The question here is at which pressure the band gap of RbScTi2O6 (I-42m) reaches 2.40 eV, within 0.01 eV. We answer it with r2SCAN calculations in VASP 6.6.1. The available settings are limited to 0, 2.5, 5 and 10 GPa.

At 0 GPa, the first calculation yields 2.32 eV. The value from the first run, made at one end of the range of settings, is too low. The remaining candidates all lie on one side of it. Taking 5 GPa next, we get 2.40 eV. The result falls within the tolerance, so the search is finished after two runs.